### Finding the biaxial strain in the (001) plane that gives ZnSe (zinc blende) a target mean nearest-neighbour distance

Using PET-MAD-S 1.6 in UPET, we looked for the biaxial strain in the (001) plane at which the mean nearest-neighbour distance of ZnSe (zinc blende) equals 2.459 Å to within 0.001 Å. Runs are only possible at the following settings: -1.5, -0.75, 0, +0.75 and +1.5 %.

The search begins at 0 %, where the value is 2.453 Å. Our current value is too low. Physics points the way here: stretching a crystal usually moves its atoms apart. Following that, we moved to +1.5 % and obtained 2.465 Å. A straight line through the last two runs reaches the target at about +0.75 %. The nearest available setting is +0.75 %, and it gives 2.459 Å. With that, the result sits within the tolerance of the target, and the search closes after three runs.